Which of 13 crystals that contain germanium has a band gap of 4.79 eV within 0.20 eV? The band gap is calculated with BLYP in Quantum ESPRESSO, one candidate at a time. The calculations use structures previously relaxed with PBEsol.

The mean atomic mass of each candidate is already known:

| candidate | mean atomic mass (u) |
|---|---|
| Ge3SnSe4 (Cm) | 81.56 |
| Si3Ge4 (R3m) | 53.54 |
| Ba3CdSiGe4 (Cm) | 93.67 |
| GeO2 (P3_221) | 34.88 |
| ZrGeO4 (I4_1/a) | 37.98 |
| Hf2SiGe3N8 (Cm) | 51.07 |
| Si2GeO6 (C2) | 24.98 |
| Sr3CdSiGe4 (Cm) | 77.10 |
| SiGe3Sn2N8 (Cm) | 42.53 |
| Ni4SiGe (Pmn2_1) | 55.91 |
| GaCo3Ge2 (P6/mmm) | 65.30 |
| TiGeSn2O8 (P-1) | 40.49 |
| Ge4SeS3 (Pm-3m) | 58.21 |

Earlier results for crystals that contain germanium show that those with a higher mean atomic mass mostly have a smaller band gap, which guides the choice. First, TiGeSn2O8 is calculated, giving 1.89 eV. The value falls short of the target, so Si2GeO6, with a lower mean atomic mass of 24.98 u, comes next and gives 4.82 eV. The search therefore ends here, with this crystal as the one sought.